# Finding a crystal with a chosen effective electron mass among crystals of three elements

Question: which of 12 crystals of three elements reaches an effective electron mass of 0.57 mₑ, within 0.02 mₑ? I answer it one calculation at a time, with optB88-vdW in VASP 6.6.1. The band gap of every candidate is already known from earlier calculations. I list them here.

| candidate | structure | band gap (eV) |
|---|---|---|
| Zn4TeSe3 | P-43m | 0.86 |
| MgP2O6 | C2/m | 4.89 |
| InBN2 | R3m | 0.81 |
| AlB2N3 | Cmc2_1 | 4.45 |
| Ba3Sn2O7 | I4/mmm | 1.73 |
| ThBrN | P4/nmm | 2.53 |
| SnPBr | P3m1 | 0.46 |
| YAlO3 | cubic perovskite | 2.93 |
| AlSiTe | R-3m | 0.99 |
| LuYF6 | P2/m | 7.41 |
| Ga2CdO4 | spinel | 1.67 |
| SrTiO3 | cubic perovskite | 1.83 |

Earlier results for crystals of three elements show that those with a larger band gap mostly have a larger effective electron mass. I use this to choose candidates.

First candidate: SnPBr. Result: 0.51 mₑ. That is below the target. Next is AlSiTe, with a larger band gap of 0.99 eV. Result: 0.39 mₑ. The result for AlSiTe moved away from the target, against the rule of thumb. So the band gap is not all that counts. I continue. Being too low, the result calls for a larger band gap. ThBrN, with 2.53 eV, gives 0.74 mₑ. That is above the target. Next is Ga2CdO4, with a smaller band gap of 1.67 eV. Result: 0.19 mₑ. The last two results, joined by a straight line, point to a band gap of about 2.26 eV. I pick SrTiO3, at 1.83 eV, and get 0.58 mₑ. So this is the one, and I stop here.